This search looks for the strain along [0001] under uniaxial stress that brings the transverse strain of K2CO3 (P6_3/mmc) to −0.27 % within 0.06 %. All runs use PBE in VASP. Only the settings -3, -1.5, +1.5 and +3 % were available for the runs.

The first run, at −1.5 %, gives 0.32 %. With the value too high, the choice of the next setting follows from the fact that a crystal that is stretched in one direction usually shrinks across it. It is +1.5 %, with a result of −0.31 %. This is within the tolerance, and the search ends after two runs. Exactly −0.27 % would, by interpolation between the runs, correspond to about +1.31 %.